A target formation energy among crystals of space group Pmm2

This section searches 10 crystals of space group Pmm2 for one with a formation energy of -0.36 eV/atom, to within 0.02 eV/atom. Candidates are calculated one at a time with PBEsol+D3 in SIESTA. The following table collects the mean nearest-neighbour distance of every candidate, taken from earlier calculations.

\begin{tabular}{lr}
\hline
candidate & mean nearest-neighbour distance (Å) \\
\hline
Cd4Te3S & 2.65 \\
Ga6Sb2As3P & 2.49 \\
AlGaIn2Sb4 & 2.70 \\
MgGa2GeN4 & 1.89 \\
MgHgTeSe & 2.65 \\
Zn4Te3S & 2.47 \\
ZnHgTeSe & 2.57 \\
In6Sb2As3P & 2.66 \\
Al6Sb2As3P & 2.49 \\
Hg4Te3S & 2.66 \\
\hline
\end{tabular}

Earlier results suggest a useful rule for crystals of space group Pmm2: where the mean nearest-neighbour distance is larger, the formation energy is mostly higher as well. The search followed this rule in choosing candidates. For ZnHgTeSe, the first candidate, the formation energy is -0.22 eV/atom. With the result too high, Zn4Te3S is chosen next for its smaller mean nearest-neighbour distance of 2.47 Å. It gives -0.34 eV/atom. This crystal therefore meets the target of -0.36 eV/atom, and no further candidates need to be examined.